# Solving for strain along [11-20] under uniaxial stress: the uniaxial stress of Si7C (P3m1)

At which strain along [11-20] under uniaxial stress does the uniaxial stress of Si7C (P3m1) reach 2.243 GPa, within 0.200 GPa? PBE calculations in GPAW answer this. The set of possible settings consists of -1.6, -0.8, +0.8 and +1.6 % and nothing in between.

We start at -1.6 % and obtain -2.244 GPa. We know that more stretching needs more tensile stress. With the current value too low, this points to -0.8 %, which yields -1.107 GPa.

Through the last two results, a straight line hits the target near +1.56 %. At +1.6 %, the nearest setting we can use, we get 2.162 GPa. We accept this result, since it falls within the tolerance around the target 2.243 GPa. The search ends after three runs.